# Selecting a crystal by minimum direct gap from crystals that contain arsenic

Candidates come from a set of 8 crystals that contain arsenic, and HSE06 calculations in PySCF give the minimum direct gap of each in turn until one reaches 0.60 eV, within 0.05 eV. Before these calculations, we relax all crystal structures with r2SCAN.

For all candidates, the mean atomic mass is available beforehand, as listed below.

| candidate | mean atomic mass (u) |
|---|---|
| In4SbAsP2 (Pmm2) | 90 |
| Ga2AsP (Pmn2_1) | 61 |
| InCdAsS (R3m) | 84 |
| Al4SbAs2P (I-4) | 51 |
| B2AsN (P-4m2) | 28 |
| Ga3AsPN (Imm2) | 55 |
| Ga3InAs4 (P-43m) | 78 |
| Ga4As3P (Amm2) | 67 |

Earlier results for crystals that contain arsenic show that those with a higher mean atomic mass mostly have a smaller minimum direct gap. This guides the choice of the next candidate. A calculation on In4SbAsP2 opens the search and returns 0.30 eV. To bring the result up toward the target, we choose a lower mean atomic mass: Ga3InAs4 with 78 u, giving 0.76 eV. A linear estimate from the last two results points to a mean atomic mass near 82 u. The closest remaining candidate is InCdAsS, at 84 u, and it yields 0.66 eV. This concludes the search with no crystal found. The data collected so far, together with the rule that steers the search, require mean atomic mass between 84 u and 90 u for a crystal at 0.60 eV. None of the remaining candidates meets this condition. The closest case is that of InCdAsS, at 0.66 eV, and the search stops after three runs.